# HfO2 (P4_2/nmc): adjusting the thickness of a film with (100) faces to match a given electron affinity

Here is a search problem. For HfO2 (P4_2/nmc), at which thickness of a film with (100) faces does the electron affinity come to 1.598 eV within 0.010 eV? The runs use HSE06@PBE in GPAW 26.7.0. Before these calculations, the crystal structures had been relaxed with PBEsol. The available settings are limited to 5.3, 7.1, 8.9 and 10.7 Å.

The first run, at 10.7 Å, gives 1.356 eV. We began at one end of the range and got a value below the target. The search can only continue in one direction now. Trying 7.1 Å gives 1.457 eV.

We moved in the right direction, just not far enough. The next run, at 5.3 Å, gives 1.593 eV. The result falls within the tolerance, so the search is finished after three runs.